**Locating a prescribed minimum optical phonon frequency among crystals of three elements**

Question: which of the 15 crystals of three elements has a minimum optical phonon frequency of 49 cm⁻¹, within 4 cm⁻¹? The minimum optical phonon frequency is calculated with PET-OMAD-S in UPET, one candidate at a time.

The table lists the bulk modulus of each candidate as obtained in earlier calculations.

```
candidate	bulk modulus (GPa)
Al2AsP (Cm)	75.7
InAg6Au (P4/mmm)	112.1
ZnBeS2 (I-42d)	83.7
Cu2AuSn (Ama2)	108.5
In3As2P (I-4m2)	55.9
WMo5N6 (C2/m)	349.1
InAlSb2 (R3m)	47.0
Lu3InN4 (I4/mmm)	123.8
TaSi5C6 (R3)	202.3
SrMoS4 (I4_1/a)	36.9
ZrTiN (Cmmm)	183.4
AlMoN2 (R-3m)	309.9
GaIr2As (P-6m2)	193.1
SnPbSe2 (R-3m)	46.4
NaLiGe2 (C2)	32.4
```

Earlier results for crystals of three elements show that those with a higher bulk modulus mostly have a higher minimum optical phonon frequency. This guides the choice among the candidates.

The first candidate is Lu3InN4. Its minimum optical phonon frequency: 112 cm⁻¹. Too high, so a crystal with a lower bulk modulus is next: NaLiGe2, with bulk modulus 32.4 GPa. It gives 36 cm⁻¹. The last two results, joined by a straight line, place the target near a bulk modulus of 48.0 GPa. InAlSb2, with 47.0 GPa, comes nearest and gives 44 cm⁻¹. Too low. Next candidate, higher in bulk modulus: In3As2P (55.9 GPa), with 49 cm⁻¹. This crystal is the one sought, and the search ends.